# How the density of SrZr3O6 (R32) responds to pressure

We seek the pressure for which the density of SrZr3O6 (R32) equals 5.90 g/cm³ within 0.03 g/cm³. The calculations are done with MACE-MPA-0+D3(BJ) using MACE. Calculations could be carried out at 0, 5, 10 and 15 GPa and at no other settings.

A first calculation at 0 GPa returns 5.72 g/cm³. The value obtained so far is too low. Since pressure raises the density, the search moves to 10 GPa. This run gives 6.06 g/cm³. The last two runs suggest, on a straight line, a setting of about 5.3 GPa. The closest available choice is 5 GPa, which gives 5.89 g/cm³. This value meets the target of 5.90 g/cm³ within the tolerance. The search is complete.